### Search for a target Young's modulus among crystals of space group Cmmm that contain nitrogen

Among 11 crystals of space group Cmmm that contain nitrogen, a crystal is sought whose Young's modulus equals 360 GPa, within 7 GPa. Each candidate is calculated in turn with PBEsol in VASP. For each candidate, the formation energy is known from earlier calculations and is given here.

| candidate | formation energy (eV/atom) |
|---|---|
| HfTiN | −1.44 |
| Ca4ZnCdN4 | −0.71 |
| Ti8CN3 | −1.30 |
| Zr3HfN4 | −1.98 |
| Zr4CN | −1.03 |
| Y2ScAlN4 | −1.55 |
| ScAlIn2N4 | −0.65 |
| Y3HfN4 | −1.95 |
| YAlIn2N4 | −0.64 |
| Hf3MoN4 | −1.61 |
| Y3TiN4 | −1.80 |

Guided by earlier results for crystals of space group Cmmm that contain nitrogen, in which a higher formation energy mostly came with a lower Young's modulus, the search picks its candidates accordingly.

Calculation begins with Ca4ZnCdN4, which gives 118 GPa. Too low a result leads to Y3HfN4, a candidate with a lower formation energy (−1.95 eV/atom). The calculation gives 356 GPa. In total two runs were needed to find the crystal that was looked for.